# Determination of the strain along [100] under uniaxial stress that sets the minimum direct gap of AlGaO3 (C2/m)

Target: a minimum direct gap of 3.612 eV for AlGaO3 (C2/m), within 0.009 eV. Variable: strain along [100] under uniaxial stress. Method: PBEsol in VASP. The settings at which a run can be performed are -1.6, -0.8, 0, +0.8 and +1.6 %, and no intermediate values are available.

Starting point: 0 %, with a result of 3.536 eV. The result falls short of the target, and one run gives no direction. The second run, at -0.8 %, yields 3.578 eV. By a linear estimate through the last two points, the target lies at about -1.45 %. The next run uses -1.6 % and yields 3.616 eV. With this result inside the tolerance of the target, the search is complete.

The table that follows summarizes every run, in the order in which it was made.

```
strain (%)	minimum direct gap (eV)
0	3.536
-0.8	3.578
-1.6	3.616
```